### Solution: the biaxial strain in the (001) plane needed for a given density of CsMn2P2 (I4/mmm)

The task is to find the biaxial strain in the (001) plane at which CsMn2P2 (I4/mmm) has a density of 5.049 g/cm³, to within 0.010 g/cm³. The density is calculated with LDA in CP2K. Calculations can only be carried out at the following settings: -1.6, -0.8, 0, +0.8 and +1.6 %.

A first run is made at 0 %, and it gives 5.100 g/cm³. The value so far is too high. Since stretching a crystal usually lowers its density, the next setting to try is +1.6 %, which gives 5.006 g/cm³. From a straight line through the two latest points, the target should be near +0.87 %. At +0.8 %, the nearest possible setting, we get 5.053 g/cm³. That result is close enough to 5.049 g/cm³, and the search stops after three runs.